Question: at which biaxial strain in the (001) plane does the density of AlGa2InPN3 (Pm) reach 5.158 g/cm³, within 0.010 g/cm³? The answer is obtained from PBE calculations in the unnamed code. Calculations are available only at -3, -2, -1 and 0 %.

The search begins at 0 % with a result of 5.029 g/cm³.
The result is too low. The next setting, -2 %, was taken on the side indicated by the fact that stretching a crystal usually lowers its density. It gave 5.159 g/cm³.
This is within the tolerance of the target, and the search ends.